Finding the biaxial strain in the (100) plane that gives HfCoNiSi2 (I-4m2) the wanted mean nearest-neighbour distance

The question is simple to state: what biaxial strain in the (100) plane gives HfCoNiSi2 (I-4m2) a mean nearest-neighbour distance of 2.357 Å, to within 0.001 Å? Calculations with PBEsol in the unnamed code provide the answer. I can only run the calculation at the following settings: -1.5, -0.75, 0, +0.75 and +1.5 %.

The first run, at +1.5 %, gives 2.364 Å. My result is too high at this point. Since stretching a crystal usually moves its atoms apart, the next setting should be 0 %. It gives 2.357 Å. This is within the tolerance, so the search ends here.